The aim is a band gap of 4.876 eV for Na3TaH6O7 (R3), with a tolerance of 0.004 eV. The required biaxial strain in the (0001) plane is located by a series of r2SCAN calculations in VASP. The crystal structures had previously been relaxed with PBE. The settings considered here are restricted to 0, +0.8, +1.6 and +2.4 %.

At 0 %, a value of 4.903 eV is obtained.
Since the result at the outermost setting already exceeded the target, only settings on one side were left. The calculation was then repeated with +1.6 %, which gave 4.850 eV.
From a straight line through the two most recent results, the target is expected at about +0.82 %. The run is made at +0.8 %, the nearest available setting, and gives 4.878 eV.
The required setting is +0.8 %, for which 4.878 eV is found.